The band gap of MgSn5O6 (P4mm) depends on the biaxial strain in the (001) plane. Which biaxial strain in the (001) plane gives 0.814 eV, within 0.020 eV? r2SCAN+D3(BJ) calculations in VASP are used to find out. Runs are available only at -0.8, 0, +0.8 and +1.6 %.

The first run is at −0.8 %. It gives 0.430 eV.
The first run sat at an extreme setting and came out too low. That leaves settings on one side only. +0.8 % is next. It gives 0.687 eV.
A linear estimate from the last two runs puts the target at about +1.59 %. The next run is at +1.6 %, the nearest setting. Result: 0.814 eV.
This meets the target of 0.814 eV. No further runs.